Which of the crystals that contain sulfur has the wanted formation energy?

Among 12 crystals that contain sulfur, which one reaches a formation energy of −0.6455 eV/atom within 0.0200 eV/atom? The formation energy is calculated for a single candidate at a time, using PBEsol in VASP 6.6.1. The table below lists the known mean atomic mass of each candidate.

```
candidate     structure  mean atomic mass (u)
SrSnS3              R3m                    61
KHS              Pmc2_1                    24
Li2WSnS6             R3                    51
Zn3Hg2S5            R3m                    76
YCu2PS2          I4/mmm                    52
MgCd2TeS2          P3m1                    73
SrAg2SnS4          C2/m                    69
CsZnPS4             I-4                    51
Zn3BeSeS3           R3m                    48
Cd2Sn2TeSe2S       Pmm2                    97
CuBiS2             P3m1                    84
ZnCu2GeSe2S2       Fmm2                    61
```

Among crystals that contain sulfur, a higher mean atomic mass has mostly gone together with a higher formation energy in earlier results. This helps us decide which candidate to try.

Starting with YCu2PS2, we get −0.5431 eV/atom. Too high, so we move to a lower mean atomic mass and try Zn3BeSeS3 (48 u). Its result is −0.7923 eV/atom. That is too low, so next comes a crystal with a higher mean atomic mass: Li2WSnS6, whose mean atomic mass is 51 u. It gives −0.6565 eV/atom. The value agrees with the target within the tolerance, and the search is complete after three runs.